For InCl (Cmcm), the thickness of a film with (001) faces giving a band gap of 2.364 eV within 0.030 eV is searched for, using HSE06@PBE as implemented in GPAW 26.7.0. The calculations were carried out on structures that had already been relaxed with r2SCAN. The settings considered here are restricted to 6.8, 11.3, 15.8 and 20.3 Å.

An initial run is made at 15.8 Å and results in 2.150 eV. As the value lies below the target and one run alone does not indicate the trend, 6.8 Å is tried next, giving 2.695 eV. With the target lying between the values at 6.8 Å and 15.8 Å, the next calculation is performed at 11.3 Å and results in 2.351 eV. The result is therefore sufficiently close to the target of 2.364 eV, and no further runs were needed.